I look for a density of 5.2 g/cm³, within 0.1 g/cm³, among 13 crystals of space group P3m1. The calculations are done with LDA in CP2K 2026.2, one crystal at a time. I already know the mean atomic mass of all candidates. Here it is:

```
candidate   mean atomic mass (u)
Si3Sn2C                       56
Cd4TeSeS2                     90
SiGe2C                        46
MgSiAs2                       51
Si5Ge2Sn                      51
Sn3Se4S2                      82
ZnSnAsP                       72
Al2Ga4P3N3                    39
InCuAgSn                     101
SiGeC                         38
CaSn2BiAs                    112
MgCdS2                        50
Zn5CdS6                       53
```

Within crystals of space group P3m1, earlier results point to a trend: the mean atomic mass and the density mostly increase together. I choose the next candidate with this in mind.

1. The first candidate is MgCdS2. It gives 3.6 g/cm³.
2. The result is too low. The next candidate should have a higher mean atomic mass, so I take Sn3Se4S2, with 82 u, and obtain 5.8 g/cm³.
3. From a linear estimate based on the last two results, the target should lie near a mean atomic mass of 73 u. The closest remaining candidate is ZnSnAsP (72 u). It gives 5.3 g/cm³.

This is near enough to 5.2 g/cm³, and I take this crystal as the one sought.